Here the goal is a band gap of 3.45 eV, to within 0.20 eV, among 13 crystals that contain tin. I did the calculations one by one with mTASK in VASP 6.6.1. The structures were relaxed beforehand with r2SCAN, not with the method used for these values.

The mean atomic mass is already known for every candidate, as listed below.

| candidate | structure | mean atomic mass (u) |
|---|---|---|
| Ag2SnTe3 | Cmc2_1 | 119.54 |
| TiSnO4 | I-4m2 | 38.43 |
| BeCu2SnSe4 | Ama2 | 71.34 |
| Au5Sn | R32 | 183.93 |
| HfSnO4 | P2_1/c | 60.20 |
| SnO2 | Pbca | 50.24 |
| Si2GeSnO8 | Pm | 31.29 |
| HgSn2C3N6 | C2/m | 46.51 |
| CdSnP2 | Amm2 | 73.27 |
| Si5SnN8 | Pm | 26.51 |
| CdCu2SnSe2S2 | Fmm2 | 72.53 |
| BeCu2SnSe4 | Aem2 | 71.34 |
| Sn4S7O | R3m | 59.60 |

In earlier results for crystals that contain tin, the ones with a higher mean atomic mass mostly had a smaller band gap, which is what I used here.

First I calculated Si2GeSnO8 and got 4.18 eV. This is too high, so a crystal with a higher mean atomic mass is next: HgSn2C3N6, with 46.51 u. It gives 2.69 eV. The straight line through the last two points hits the target around a mean atomic mass of 38.75 u. TiSnO4 is closest among the rest, with 38.43 u, and gives 3.44 eV. So this crystal is the answer, after three runs.